This memo sets out a search among 15 crystals that contain tin for a minimum direct gap of 1.441 eV within 0.080 eV, calculating one candidate at a time with mBJ in VASP. All structures were first relaxed at the PBE+D3(BJ) level.

For guidance, the mean atomic mass of each candidate, already known, is tabulated below.

```
candidate   structure  mean atomic mass (u)
CdSnO2           P4mm                 65.78
SnSe2       CdI2 type                 92.22
Sn3Se2S4           Cm                 71.37
ZnSnO2           Imma                 54.02
MgSnO3           P4mm                 38.20
PtSnS4           P2/m                 73.67
Hf2TiSnS8          Cm                 65.00
MgSnO2           P4mm                 43.75
ZnSnO2           P4mm                 54.02
GeSn2Se6         C2/m                 87.10
MgSnO2           Imma                 43.75
PtSnS4          P-3m1                 73.67
Ca2CdSnCl8       P4mm                 49.57
Sn2Se3S          P3m1                 84.40
CdSnO2         P2_1/m                 65.78
```

Among crystals that contain tin, a higher mean atomic mass has generally gone with a smaller minimum direct gap in earlier results, and the search is steered accordingly. Ca2CdSnCl8 was calculated first and gives 3.966 eV. Being too high, this points towards a higher mean atomic mass. The candidate SnSe2, with a mean atomic mass of 92.22 u, gives 1.494 eV. That matches the target of 1.441 eV, so this is the crystal being looked for.